Which of 12 crystals of space group P-6m2 has a mean nearest-neighbour distance of 2.134 Å, within 0.030 Å? The mean nearest-neighbour distance is calculated with PBEsol in VASP 6.6.1, one candidate at a time.

We already know the mean atomic mass of every candidate. The values are listed here.

| candidate | mean atomic mass (u) |
|---|---|
| Al2CuPt | 78 |
| Sc2AgSnN4 | 47 |
| Zn3Pd | 76 |
| Co4GeSn | 71 |
| KTiPBr2 | 56 |
| ScTi6V | 48 |
| TaNbIn2Se4 | 102 |
| Zr4AlSn | 85 |
| Mg2ZnCuO4 | 30 |
| Ta3Pd8Si | 119 |
| AlGaIn2O6 | 42 |
| NbCrN2 | 43 |

Among crystals of space group P-6m2, earlier results link a higher mean atomic mass to a larger mean nearest-neighbour distance in most cases. This guides the search. We start with ScTi6V. The calculated mean nearest-neighbour distance is 2.833 Å. Since the result is too high, Mg2ZnCuO4 comes next. Its mean atomic mass of 30 u is lower. The calculation gives 2.014 Å. By a straight line through the last two results, the target needs a mean atomic mass of about 33 u. We pick AlGaIn2O6, whose mean atomic mass of 42 u is closest. It gives 1.964 Å. The result for AlGaIn2O6 moved away from the target. This goes against the rule of thumb. So the mean atomic mass is not all that counts. The search goes on. Since the result is too low, Sc2AgSnN4 comes next. Its mean atomic mass of 47 u is higher. The calculation gives 2.129 Å. This meets the target of 2.134 Å, so the search ends here.